**Locating the pressure at which GaCuO2 (I4mm) attains a given lattice parameter c**

The aim here is to find the pressure for which GaCuO2 (I4mm) has a lattice parameter c of 6.0942 Å, within 0.0700 Å, using r2SCAN+D3(BJ) calculations in the unnamed plane-wave code. Runs are limited to 0, 4, 8, 12 and 16 GPa, and no intermediate settings are available.

At 4 GPa, the starting point, the result is 6.6255 Å. So far the value is too high. It is known that pressure usually shortens the lattice parameters. The search therefore moves to 12 GPa, which gives 5.8223 Å. A straight line through the last two runs reaches the target at about 9.3 GPa. The nearest available setting is 8 GPa, which gives 6.1320 Å. This agrees with the target of 6.0942 Å within the tolerance, and the search ends after three runs.